The task is to identify which of 12 crystals of space group Cmmm reaches a net spin moment per atom of 0.320 μB within 0.060 μB. Calculations with PBEsol in GPAW treat one candidate at a time. Structural relaxation preceded these calculations and was performed with PBE.

The density of states near the Fermi level of the candidates, as obtained in earlier calculations, is summarised in the following table.

```json
[
  {"candidate": "Ga3Ru5", "DOS within 0.2 eV of the Fermi level (states/eV per atom)": 0.740},
  {"candidate": "CdFe4PbB4", "DOS within 0.2 eV of the Fermi level (states/eV per atom)": 0.599},
  {"candidate": "MnCrS4", "DOS within 0.2 eV of the Fermi level (states/eV per atom)": 0.748},
  {"candidate": "Mn2AlB2", "DOS within 0.2 eV of the Fermi level (states/eV per atom)": 0.553},
  {"candidate": "CoNiCu2", "DOS within 0.2 eV of the Fermi level (states/eV per atom)": 1.256},
  {"candidate": "TiRuO4", "DOS within 0.2 eV of the Fermi level (states/eV per atom)": 0.577},
  {"candidate": "TaRuO4", "DOS within 0.2 eV of the Fermi level (states/eV per atom)": 0.583},
  {"candidate": "TiVO4", "DOS within 0.2 eV of the Fermi level (states/eV per atom)": 0.484},
  {"candidate": "TaVO4", "DOS within 0.2 eV of the Fermi level (states/eV per atom)": 0.545},
  {"candidate": "Fe5Pt2Ru", "DOS within 0.2 eV of the Fermi level (states/eV per atom)": 1.394},
  {"candidate": "CoNiPd2", "DOS within 0.2 eV of the Fermi level (states/eV per atom)": 1.455},
  {"candidate": "MnFe6Pt", "DOS within 0.2 eV of the Fermi level (states/eV per atom)": 1.048}
]
```

Within crystals of space group Cmmm, earlier results link a higher density of states near the Fermi level to a larger net spin moment per atom in most cases. The candidates are chosen accordingly.

The search starts with MnFe6Pt, whose net spin moment per atom comes out as 2.113 μB. Because the result is too high, TiVO4 is calculated next. Its density of states near the Fermi level of 0.484 states/eV per atom is lower, and it yields 0.167 μB. A straight line through the last two results places the target at a density of states near the Fermi level of about 0.528 states/eV per atom. Of the remaining candidates, TaVO4 comes closest with 0.545 states/eV per atom, and it gives 0.332 μB. With this result the search for a crystal matching 0.320 μB is complete.